**Finding the pressure that gives Cu3SbP (P-6m2) a chosen volume per atom**

This section looks for the pressure that gives Cu3SbP (P-6m2) a volume per atom of 16.902 Å³, allowing a tolerance of 0.100 Å³. The calculations were carried out with PBEsol in SIESTA 5.4.2. Only a fixed set of settings was available for the calculations, namely 0, 5, 10 and 15 GPa, so the answer has to be one of these.

Starting at 0 GPa gives a value of 18.521 Å³. It is known that pressure lowers the volume per atom. As the result up to this point was too high, this pointed towards 10 GPa, which gave 16.845 Å³. The result is within the tolerance of the target, so the search finished after two runs.